To find the share of O replaced by S at which the band gap of Li2CO3 (C2/c) comes to 1.471 eV, give or take 0.100 eV, I did a series of PBEsol runs in Quantum ESPRESSO. The only settings available for runs are 0, 16.7, 66.7, 83.3 and 100 %.

Starting at 66.7 %, I get 1.855 eV. Since the result is too high and I could not yet tell which way to move, I tried 16.7 %: 3.603 eV. The linear estimate from the last two points is about 78 %. I ran the closest available setting, 83.3 %, and got 1.672 eV. Right direction, not far enough yet. Next is 100 %, giving 1.430 eV. The target of 1.471 eV is met within the tolerance, and the search stops.